### Which of the crystals of space group R3m that contain sulfur has the longitudinal speed of sound we need

To find a crystal with a longitudinal speed of sound of 3.41 km/s (within 0.10 km/s) among 11 crystals of space group R3m that contain sulfur, I ran PET-OMAD-S calculations in UPET 0.3.1, one candidate after another.

Here are the volumes per atom of the candidates, as known from previous calculations:

```
candidate    volume per atom (Å³)
Zn3Be2TeS4                   18.8
Cd2TeS                       29.2
Mg2Cd6Se5S3                  20.8
Be3CdSe3S                    18.7
Hg4Te2SeS                    30.7
Zn2TeS                       23.5
ZnBeS2                       16.7
NaMoSO                       13.3
Ga4CdBi4S                    30.3
Hg2TeS                       29.9
Mg2Zn3SeS4                   21.2
```

Within crystals of space group R3m that contain sulfur, earlier results point to a lower longitudinal speed of sound for those with a larger volume per atom in most cases, so I used that as a guide.

The first candidate was ZnBeS2, with a longitudinal speed of sound of 6.42 km/s.

Since the result is above the target, I picked Hg4Te2SeS, whose volume per atom is larger, at 30.7 Å³. It came out at 2.78 km/s.

A linear estimate from the last two points suggests a volume per atom of roughly 28.3 Å³. The closest remaining candidate is Cd2TeS at 29.2 Å³, which gave 3.44 km/s.

So this is the crystal in question, and the search ended after three runs.